Finding the pressure at which ZrHf2SiO8 (Cm) reaches a target mean nearest-neighbour distance

Calculations with PBE in VASP 6.6.1 are used to determine the pressure at which the mean nearest-neighbour distance of ZrHf2SiO8 (Cm) equals 1.895 Å, within a tolerance of 0.001 Å. Only the settings 0, 2.5, 5, 7.5 and 10 GPa can be used in the calculations.

The run at 7.5 GPa serves as a starting point and gives 1.881 Å. The value obtained so far is too low. Since pressure usually brings the atoms closer together, the next run uses 5 GPa, which gives 1.887 Å. A straight line through the last two runs reaches the target at about 1.7 GPa. The nearest available setting is 2.5 GPa, which gives 1.893 Å. The value moved toward the target without reaching it. Continuing in the same direction, 0 GPa gives 1.895 Å. This agrees with the target of 1.895 Å within the tolerance, which concludes the search after four runs.